Searching crystals that contain hafnium for a given minimum direct gap

This search looks for a crystal with a minimum direct gap of 1.45 eV, within 0.20 eV, among 10 crystals that contain hafnium. The minimum direct gap is calculated with MS2 in GPAW 26.7.0, one candidate at a time. Before these calculations, the structures had been relaxed with PBEsol.

The table below gives the known mean atomic mass of each candidate.

| candidate | mean atomic mass (u) |
|---|---|
| Hf2NiPtSn2 (R3m) | 141.36 |
| Hf3Si3N8 (P-6) | 52.27 |
| HfSnO4 (P-4m2) | 60.20 |
| HfTiSn2O8 (P-1) | 49.31 |
| HfFe2MoSb2 (R3m) | 104.94 |
| Sc2HfSiO7 (Cm) | 37.13 |
| ZrHfO4 (P-4m2) | 55.62 |
| HfSiO4 (I4_1/amd) | 45.10 |
| HfO2 (P4_2/nmc) | 70.16 |
| HfPbO3 (cubic perovskite) | 86.74 |

The choice of candidates is guided by earlier results for crystals that contain hafnium. In these, the minimum direct gap is mostly smaller when the mean atomic mass is higher.

The first candidate is Sc2HfSiO7. Its minimum direct gap comes out as 5.20 eV. The value exceeds the target. A crystal with a higher mean atomic mass is chosen next: HfFe2MoSb2, at 104.94 u. It gives 0.66 eV. Fitting a straight line to the last two results gives a mean atomic mass of about 93.14 u. Of the candidates left, HfPbO3 is closest, with 86.74 u. It yields 2.45 eV. The interval for the wanted mean atomic mass is now bounded by 86.74 u and 104.94 u. This interval follows from the results so far and the search rule. No untried candidate lies inside it, so the search ends here. In total, three runs were made. The nearest value came from HfFe2MoSb2, at 0.66 eV.